For AlGa2InS6 (R3), the biaxial strain in the (0001) plane is sought at which the minimum direct gap equals 1.320 eV within a tolerance of 0.010 eV. The calculations are done with TPSS in VASP 6.6.1. The structures entering these calculations were taken from an earlier relaxation with PBEsol. A run may be performed at each of the settings -1.2, 0, +1.2 and +2.4 %, but at no other setting.

At 0 %, the first calculation yields 1.384 eV. This value is too high. Since a single run does not show in which direction to move, a second run is made at +2.4 %. It gives 1.220 eV.

A straight line through the last two runs reaches the target at about +0.9 %. The nearest available setting is +1.2 %, which gives 1.319 eV. The result agrees with the target of 1.320 eV within the tolerance, so the search is complete after three runs.